**A target minimum direct gap among crystals of space group C2/m that contain chlorine**

I wanted one of 12 crystals of space group C2/m that contain chlorine with a minimum direct gap of 1.0 eV, within 0.2 eV. The candidates were calculated one by one with r2SCAN+D3(BJ) in GPAW.

For each candidate, the mean atomic mass is already available:

```
candidate    mean atomic mass (u)
InSb2S4Cl                      65
Zn3Bi2S2Cl8                    64
YCl3                           49
AlCl3                          33
SiCl3                          34
Hg3Bi2S2Cl8                    91
InCuCl4                        53
NbS2Cl2                        46
Cd3Bi2S2Cl8                    74
Mg3Bi2S2Cl8                    56
TeCl                           82
CaMg2Cl6                       33
```

Among crystals of space group C2/m that contain chlorine, the earlier data show mean atomic mass and minimum direct gap mostly moving in opposite directions: a higher mean atomic mass usually means a smaller minimum direct gap. The choice of candidates follows that. CaMg2Cl6 comes first, at 5.7 eV. Too high. Moving to a higher mean atomic mass, the next candidate is TeCl (82 u), which gives 1.1 eV. It's within the tolerance, so this is the one. Total: two runs.